# Screening crystals of two elements for a chosen elastic constant C11

I look among 11 crystals of two elements for one with an elastic constant C11 of 315 GPa, to within 20 GPa. Each candidate is calculated in turn with LDA in the unnamed code. From earlier calculations I already have the formation energy of each candidate:

```
candidate	structure	formation energy (eV/atom)
RuO2	Pa-3	-1.3598
GaAs	wurtzite	-0.3099
MoSi2	P6_222	-0.5631
InP	wurtzite	-0.2092
AlFe7	I4/mmm	-0.1099
TaCu	WC type	0.2622
BN	P-6m2	-1.5078
ThPt3	Cu3Au type	-1.0673
TiCu	WC type	0.0791
SiGe	zinc blende	0.0123
LiAg7	Fm-3m	-0.0769
```

Earlier results for crystals of two elements show that those with a higher formation energy mostly have a lower elastic constant C11. I use this to choose the next candidate. Run 1 is RuO2, giving 539 GPa. Since the value is too high, I pick MoSi2, whose formation energy is higher at -0.5631 eV/atom. Result: 447 GPa. Too high. I switch to a higher formation energy, choosing InP at -0.2092 eV/atom: 119 GPa. A straight line through the last two results puts the target at a formation energy of about -0.4207 eV/atom. Of the candidates left, GaAs is nearest (-0.3099 eV/atom), and it gives 141 GPa. Stopping the search. The rule I followed, together with the results so far, points to a formation energy between -0.5631 eV/atom and -0.3099 eV/atom for the crystal I am after. I have no untried candidate in that window. Of everything I computed, MoSi2 came closest, at 447 GPa.